The transverse speed of sound across crystals with the cubic perovskite structure and the search for a match

Among 8 crystals with the cubic perovskite structure, we look for one with a transverse speed of sound of 2.59 km/s, within 0.09 km/s, calculating the transverse speed of sound with PBE+U in SIESTA for one candidate at a time. Each candidate's mean nearest-neighbour distance is already available from earlier calculations, and we list these values here.

| candidate | mean nearest-neighbour distance (Å) |
|---|---|
| SrTiO3 | 2.147 |
| PbTiO3 | 2.157 |
| SrHfO3 | 2.244 |
| CsMnF3 | 2.366 |
| MgTiO3 | 2.091 |
| CsCaF3 | 2.462 |
| CsMgF3 | 2.295 |
| CsCdF3 | 2.445 |

Earlier results for crystals with the cubic perovskite structure show that those with a larger mean nearest-neighbour distance mostly have a lower transverse speed of sound, and we use this to guide the choice among them.

The first candidate is CsMgF3, with a transverse speed of sound of 2.87 km/s. This is too high, so we turn to a crystal with a larger mean nearest-neighbour distance: CsMnF3, whose mean nearest-neighbour distance is 2.366 Å. It gives 2.64 km/s. This is close enough to 2.59 km/s to satisfy the tolerance, and we take this crystal as the result.